# GeSnSe2 (single layer): adjusting biaxial strain in its plane to reach a set band gap

Runs with LDA in CP2K search for the biaxial strain in its plane that brings the band gap of GeSnSe2 (single layer) to 0.737 eV, within 0.030 eV. The available settings are 0, +1.2, +2.4 and +3.6 %, and nothing in between can be run.

The first run, at 0 %, gives 0.629 eV.
Already at an end of the range, the first run gave a value that is too low. That leaves settings on one side only. Next is +1.2 %, which gives 0.798 eV.
Between 0 % and +1.2 %, two neighbouring settings, the result passes 0.737 eV. Neither is close enough. +1.2 % is nearest, with 0.798 eV. By a straight line, the target would be reached at about +0.8 %.